### Finding the biaxial strain in the (001) plane that gives BaSn2PbO6 (Amm2) a set effective electron mass

The task is to set the biaxial strain in the (001) plane so that the effective electron mass of BaSn2PbO6 (Amm2) is 0.36 mₑ, give or take 0.01 mₑ. We use PBEsol calculations in SIESTA 5.4.2. The structures used here come from an earlier relaxation with r2SCAN. Only the following settings are possible for the runs: -1, -0.5, 0, +0.5 and +1 %.

We start at 0 %. The result is 0.29 mₑ.

That is too low. To find out which way to go, we make a second run at −1 %. The result is 0.22 mₑ.

A linear estimate from the last two runs gives about +1.00 %. The closest setting we have is +1 %. The run there gives 0.36 mₑ.

This is within the tolerance of the target, so the search ends.

Here are all the runs, from first to last.

| strain (%) | electron mass (mₑ) |
|---|---|
| 0 | 0.29 |
| −1 | 0.22 |
| 1 | 0.36 |